Calculations with PET-OMat-S in UPET determine the biaxial strain in the (100) plane at which GaInAsP (Pm) has a volume per atom of 25.668 Å³, to within 0.100 Å³. The available settings are limited to -3, -1.5, 0, +1.5 and +3 %.

The search begins at 0 %, with a result of 25.076 Å³. The value is too low. Since stretching a crystal usually gives it more volume, the next setting is +1.5 %, which gives 25.638 Å³. The result lies within tolerance. Total: two runs.